### Tuning the density of Al5GaN6 (P31m) by biaxial strain in the (10-10) plane

The target is a density of 3.59 g/cm³ for Al5GaN6 (P31m), with a tolerance of 0.01 g/cm³. The setting varied is biaxial strain in the (10-10) plane, and each point is calculated with PET-OMat-S in UPET 0.3.1. Runs are restricted to -1, 0, +1 and +2 %, with no intermediate settings possible.

The first run, at 0 %, gives 3.69 g/cm³. Because stretching a crystal usually lowers its density, a value that is too high points to +1 % as the next setting. That run gives 3.64 g/cm³. The last two runs, joined by a straight line, point to about +2.0 %. At +2 %, the nearest setting available, the result is 3.59 g/cm³. The tolerance is met, and the search concludes.